Finding a wanted minimum direct gap among crystals that contain molybdenum

Target: a minimum direct gap of 5.94 eV, within 0.10 eV. The candidates are 12 crystals that contain molybdenum. Their minimum direct gap is calculated one by one with PBE0@PBE in GPAW. The crystal structures were relaxed beforehand with PBEsol. The table below gives the known mean atomic mass of each candidate.

<table>
<tr><th>candidate</th><th>structure</th><th>mean atomic mass (u)</th></tr>
<tr><td>MgMoN2</td><td>P6_3/mmc</td><td>37.07</td></tr>
<tr><td>WMoO6</td><td>P2_1/c</td><td>46.97</td></tr>
<tr><td>CaMoO4</td><td>I4_1/a</td><td>33.34</td></tr>
<tr><td>Na2MoSnO6</td><td>R-3</td><td>35.66</td></tr>
<tr><td>ZrMoO5</td><td>Pm</td><td>38.17</td></tr>
<tr><td>BeMoO4</td><td>F-43m</td><td>28.16</td></tr>
<tr><td>WMoO6</td><td>Cmm2</td><td>46.97</td></tr>
<tr><td>HfMoO5</td><td>Pmn2_1</td><td>50.63</td></tr>
<tr><td>Li2ZrMoO6</td><td>R3</td><td>29.70</td></tr>
<tr><td>WMoO6</td><td>P6/mmm</td><td>46.97</td></tr>
<tr><td>W2MoO9</td><td>Cmmm</td><td>50.64</td></tr>
<tr><td>W3MoO12</td><td>P4</td><td>52.47</td></tr>
</table>

Among crystals that contain molybdenum, a higher mean atomic mass mostly goes with a smaller minimum direct gap. Earlier results show this. The choice of candidate follows from it.

A first calculation for W2MoO9 gives 3.21 eV.

That is too low. The next candidate has a lower mean atomic mass. It is CaMoO4, with a mean atomic mass of 33.34 u. It gives 5.94 eV.

This is the crystal sought. The search is complete.